### A target longitudinal speed of sound among crystals that contain tantalum

Aim: among 8 crystals that contain tantalum, find one with a longitudinal speed of sound of 5.57 km/s, within 0.06 km/s. Candidates are calculated one by one with vdW-DF in SIESTA 5.4.2. The table gives the known mean atomic mass for every candidate.

```
candidate,mean atomic mass (u)
TaHgO3 (cubic perovskite),85.91
HfTaC2 (P-4m2),95.87
LiTaO3 (R3c),47.18
Li2TaNbO6 (R-3),38.37
TaCdO3 (cubic perovskite),68.27
TaZnO3 (cubic perovskite),58.87
KTaO3 (cubic perovskite),53.61
TaCo3 (Cu3Au type),89.44
```

The choice is guided by earlier results for crystals that contain tantalum: a higher mean atomic mass has mostly come with a lower longitudinal speed of sound. The search starts with KTaO3, which gives 7.13 km/s. To come down, the next choice is HfTaC2, whose mean atomic mass of 95.87 u is higher. It gives 5.16 km/s. The linear estimate from the last two results is a mean atomic mass of about 87.07 u. The closest remaining candidate is TaHgO3, at 85.91 u: 5.17 km/s. Since the result falls short of the target, the next candidate is chosen with a lower mean atomic mass. This is TaCdO3, with a mean atomic mass of 68.27 u, and its calculation yields 5.60 km/s. With this result the search has found its crystal, after four runs.